The aim is to find the biaxial strain in the (001) plane that brings the volume per atom of CaTiO3 (I4/mcm) to 11.28 Å³, within 0.03 Å³. This is done by a sequence of calculations with rigid-ion Morse in LAMMPS. The settings open to calculation are restricted to -4.5, -3, -1.5 and 0 %.

The search is begun at -1.5 %, where 11.09 Å³ is obtained. The value obtained so far is too low. Since stretching a crystal usually gives it more volume, the next run is made at 0 %, which gives 11.28 Å³. With this result the target of 11.28 Å³ is reached within the tolerance, and the search is ended.